## The volume per atom of TiC (rock salt) as a function of share of C replaced by N

For TiC (rock salt), which share of C replaced by N brings the volume per atom to 9.262 Å³, give or take 0.030 Å³? We find out by running PET-OMAD-S in UPET 0.3.1. In this set of calculations, runs are possible at 0, 25, 50, 75 and 100 % and nowhere in between.

We start at 0 % and get 9.891 Å³. We started at the edge of the range and landed too high. From here the search can only go one way, so we try 50 %. This gives 9.549 Å³. A linear estimate from the last two points puts the target near 92 %, so we run at 100 %, the closest setting, and get 9.280 Å³. This is within the tolerance, and no further runs are needed.